Searching among crystals of space group Imm2 for a prescribed formation energy

To identify which of 13 crystals of space group Imm2 reaches a formation energy of -1.14 eV/atom within 0.04 eV/atom, the formation energy is calculated candidate by candidate with PET-MAD-S 1.6+D3(BJ) as implemented in UPET. The following table lists the candidates together with their mean nearest-neighbour distance, taken from earlier calculations.

```
candidate     mean nearest-neighbour distance (Å)
Al5As3P2                                     2.39
Al4BSb5                                      2.51
ScAlInN3                                     2.12
Cs3Rb2Ca2As3                                 3.41
Mg5Hg2Te6Se                                  2.73
Zn5TeSeS3                                    2.38
In5As3P2                                     2.57
Ga5As3P2                                     2.38
TaNbN2                                       2.21
Al4GaSb5                                     2.66
Zn3SeS2                                      2.34
ZrHfGa2P4F2                                  2.27
MgCd4Se4S                                    2.58
```

For crystals of space group Imm2, it is known from earlier results that the formation energy is mostly higher where the mean nearest-neighbour distance is larger. This relation served as a guide in the search.

The first crystal examined is Al5As3P2, and its formation energy is -0.64 eV/atom.

The result lies above the target. Accordingly, ScAlInN3, whose mean nearest-neighbour distance of 2.12 Å is smaller, is calculated next and gives -1.17 eV/atom.

The target of -1.14 eV/atom is reached within the tolerance, and the search was completed after two runs with this crystal.